Searching among point defects in crystals that contain indium for a given defect formation energy

One of 14 point defects in crystals that contain indium is wanted whose defect formation energy is 2.0 eV within 0.2 eV. The defect formation energy comes from r2SCAN runs in the unnamed code, one crystal per run. The maximum shift of a host atom of each candidate is known from earlier calculations:

<table>
<tr><th>candidate</th><th>crystal structure</th><th>defect</th><th>max. shift of a host atom (Å)</th></tr>
<tr><td>Ac3In</td><td>P6_3/mmc</td><td>In vacancy, cell of 23 atoms</td><td>0.1</td></tr>
<tr><td>Al2In2P3N</td><td>P3m1</td><td>In vacancy (next to 3 N and 1 P), cell of 31 atoms</td><td>0.4</td></tr>
<tr><td>AlGa2In5Sb8</td><td>Amm2</td><td>In-on-Sb antisite (next to 2 Ga and 2 In), cell of 32 atoms</td><td>0.1</td></tr>
<tr><td>Al2InAs2P</td><td>P3m1</td><td>P-on-As antisite (next to 3 Al and 1 In), cell of 54 atoms</td><td>0.1</td></tr>
<tr><td>Sc2GaInO6</td><td>Cm</td><td>O vacancy (next to 2 Ga), cell of 29 atoms</td><td>0.4</td></tr>
<tr><td>KIn9Co2</td><td>P6/mmm</td><td>In vacancy (2-fold site), cell of 23 atoms</td><td>0.2</td></tr>
<tr><td>AlGa4In3P8</td><td>Pm</td><td>P vacancy (site 8 of 8), cell of 31 atoms</td><td>0.6</td></tr>
<tr><td>Ga4In2Sb3P3</td><td>Pmm2</td><td>In-on-Ga antisite (next to 4 P), cell of 24 atoms</td><td>0.1</td></tr>
<tr><td>Zn2In2CdO6</td><td>R3m</td><td>Zn-on-In antisite (5-fold site), cell of 44 atoms</td><td>0.3</td></tr>
<tr><td>Ga3InO6</td><td>Cm</td><td>O vacancy (site 1 of 6), cell of 29 atoms</td><td>0.2</td></tr>
<tr><td>InBO3</td><td>R-3c</td><td>H interstitial, cell of 41 atoms</td><td>0.3</td></tr>
<tr><td>Cs2InAgBr3Cl3</td><td>Fmm2</td><td>Cl vacancy (4-fold site), cell of 29 atoms</td><td>0.2</td></tr>
<tr><td>Sc2GaInN4</td><td>P3m1</td><td>Sc interstitial, cell of 33 atoms</td><td>1.8</td></tr>
<tr><td>Al3InO6</td><td>R3</td><td>Al vacancy (site 1 of 3), cell of 39 atoms</td><td>0.5</td></tr>
</table>

In earlier results for point defects in crystals that contain indium, maximum shifts of a host atom and defect formation energies mostly rise together: a larger maximum shift of a host atom, a higher defect formation energy. The selection follows this trend. We start with the In-on-Ga antisite in Ga4In2Sb3P3 and obtain 0.0 eV. Below the target. Next is the In vacancy in Al2In2P3N, whose maximum shift of a host atom is larger at 0.4 Å, with a result of 4.6 eV. Too high, so next comes a crystal with a smaller maximum shift of a host atom: the In vacancy in KIn9Co2, at 0.2 Å. It gives 1.9 eV. This crystal matches the target value 2.0 eV, so the search stops after three runs.